For Si4GeSnN8 (Pm), the band gap depends on the biaxial strain in the (001) plane. Using PBE in CP2K 2026.2, we search for the biaxial strain in the (001) plane that gives 2.668 eV, within 0.020 eV. Consider only 0, +0.8, +1.6 and +2.4 %, since runs at any other setting are not possible here.

The first run, at 0 %, gives 2.753 eV. The first value is too high, and it was obtained at an end of the range. Only one direction is left. Setting +1.6 % gives 2.546 eV.

A straight line through the last two runs reaches the target at about +0.66 %. The nearest available setting is +0.8 %, which gives 2.659 eV. Since this agrees with the target 2.668 eV within the tolerance, the search stops here.